The question addressed is which of 11 crystals of four elements has a formation energy of −0.631 eV/atom, within 0.100 eV/atom. The formation energy is calculated one candidate at a time with PBE in Quantum ESPRESSO 7.5.

For all candidates, the mean atomic mass is known in advance. The values are given in the following table.

\begin{tabular}{lrr}
\hline
candidate & structure & mean atomic mass (u) \\
\hline
TiBe2GeO6 & R3 & 23 \\
Ba2YNbO6 & Fm-3m & 55 \\
Na2GaCoO4 & P-3m1 & 30 \\
Al6Co2CuIr3 & P-3m1 & 77 \\
AlFe2BiO6 & R3 & 44 \\
LiGaTeS & P3m1 & 59 \\
InAgAuPd & P3m1 & 132 \\
KLaTi2O6 & P4/mmm & 37 \\
Mn3Co3As2P & P-6 & 58 \\
HfTiSiGe & Pmmm & 82 \\
GaInHgTe4 & I-4 & 128 \\
\hline
\end{tabular}

Among crystals of four elements, a higher mean atomic mass has mostly been found together with a higher formation energy in earlier results. The choice of the next candidate is guided by this.

A first calculation was made for Ba2YNbO6, giving −3.104 eV/atom. Since the result was too low, InAgAuPd was chosen next for its higher mean atomic mass of 132 u. A value of −0.108 eV/atom was obtained. From a straight line through the last two points, the target is expected at a mean atomic mass of about 119 u. The run was made for GaInHgTe4, whose mean atomic mass of 128 u is closest, giving −0.291 eV/atom. That is too high, so the next candidate should have a lower mean atomic mass: HfTiSiGe, with a mean atomic mass of 82 u. It gives −0.430 eV/atom. Since the result was too high, Al6Co2CuIr3 was chosen next for its lower mean atomic mass of 77 u. A value of −0.690 eV/atom was obtained. The result matches the target, −0.631 eV/atom, and this crystal is accepted. The search is completed after five runs.